### Finding the pressure at which YAgSO (I-4m2) reaches a chosen volume per atom

For YAgSO (I-4m2), the question is what pressure gives a volume per atom of 18.3 Å³, within 0.1 Å³. Runs at different settings were calculated in VASP with PBE. Calculations can only be carried out at the following settings: 0, 2, 4 and 6 GPa.

At 4 GPa, the first calculation gives 17.5 Å³. At this stage the value is too low. Since pressure lowers the volume per atom, the search moved to 0 GPa, and the calculation there gave 18.3 Å³. This is within the tolerance of the target, so the search ends here.